The biaxial strain in the (0001) plane is sought at which Al2SbP (R3m) has an in-plane stress of -1.047 GPa, with a tolerance of 0.200 GPa. Calculations with LDA in CP2K decide the question. Calculations are available only at the following settings: -1, -0.5, +0.5 and +1 %.

The search begins at +1 %, where the value obtained is 1.448 GPa. It is known that more stretching needs more tensile stress. With the present value too high, the next run uses +0.5 % and gives 0.743 GPa.

From the last two runs a linear estimate gives about -0.77 %, so the next run is at -1 %, the nearest setting to it. It returns -1.527 GPa. The linear estimate based on the last two runs is -0.68 %. At -0.5 %, the nearest setting available, the result is -0.745 GPa. The search ends without a setting within the tolerance. The neighbouring settings -1 % and -0.5 % give results on either side of -1.047 GPa. The nearest result is that of -0.5 %, -0.745 GPa. A straight line between the two results gives the target at approximately -0.69 %.